Which of 12 crystals that contain bromine has a density of 4.6 g/cm³, within 0.1 g/cm³? We calculate the density for one candidate at a time with PBEsol in the unnamed plane-wave code. The table below lists the known mean atomic mass of each candidate.

```
candidate             mean atomic mass (u)
K4Br3Cl (Pm-3m)                      53.94
Na2Br3 (R-3c)                        57.14
Cs4ZrHfI8Br4 (C2/m)                 118.68
La5Pb3Br (P6_3/mcm)                 155.12
Ag2SeBr6 (Fm-3m)                     86.02
CsBr (CsCl type)                    106.41
InSb2BrO4 (P4/mmm)                   62.78
RbCuBr3 (Pbcn)                       77.75
RbCuAgBr4 (P4_2/mmc)                 82.36
Cs2ScInBr6 (Fm-3m)                   90.50
MgBr2 (rutile)                       61.37
Li4AgBr2Cl3 (Immm)                   40.18
```

For crystals that contain bromine, earlier results suggest that the density is mostly higher where the mean atomic mass is higher. We let this guide the search.

For the first candidate, MgBr2, the calculation gives 3.9 g/cm³. Too low, so we move to a higher mean atomic mass and try RbCuBr3 (77.75 u). Its result is 4.5 g/cm³. This crystal meets the target of 4.6 g/cm³ within the tolerance, which ends the search after two runs.